Setting the thickness of a film with (10-10) faces for a given electron affinity of AlSb (wurtzite)

The electron affinity of AlSb (wurtzite) is to be brought to 3.240 eV, within 0.005 eV, by choice of the thickness of a film with (10-10) faces. Runs at several settings are calculated with PBE0@PBE in GPAW 26.7.0. All structures had been relaxed beforehand, with PBEsol. Only the settings 3.8, 7.5, 11.3 and 15 Å can be used for the runs.

The first run is made at 3.8 Å, and 2.704 eV is obtained. Too low a value was returned by the first run, made at an extreme setting. This left settings on a single side, of which 7.5 Å was taken next. It gave 3.229 eV. Since the last step was in the right direction but too small, 11.3 Å is calculated next, yielding 3.242 eV. This result is accepted, as it falls within the tolerance of the target. The search required three runs.